## Matching a target minimum direct gap within a set of crystals with the rock-salt structure

In this protocol the minimum direct gap of 11 crystals with the rock-salt structure is calculated one crystal after the other with PW91 in VASP 6.6.1 until one of them reaches 4.04 eV within 0.20 eV. Earlier calculations provide the mean nearest-neighbour distance for every candidate, and these values are collected in the table below.

```
candidate  mean nearest-neighbour distance (Å)
SrTe                                     3.359
PbSe                                     3.103
MgO                                      2.121
AlN                                      2.034
NaF                                      2.346
LiF                                      2.029
BaS                                      3.225
NaBr                                     3.010
BaTe                                     3.529
CaTe                                     3.194
PbTe                                     3.281
```

The choice of candidate follows a trend seen in earlier results for crystals with the rock-salt structure: where the mean nearest-neighbour distance is larger, the minimum direct gap is mostly smaller.

The calculation for AlN, the first candidate, yields 5.47 eV. Since the result lies above the target, we turn to a crystal with a larger mean nearest-neighbour distance, namely NaF at 2.346 Å. It gives 6.16 eV. With NaF the value moved in the wrong direction, so the mean nearest-neighbour distance alone does not decide the result. Nevertheless, the search is continued. Because the last result is too high, we move to NaBr, whose mean nearest-neighbour distance of 3.010 Å is larger. The calculation yields 4.10 eV. With this value inside the tolerance, the crystal sought has been found, and the search ends after three runs.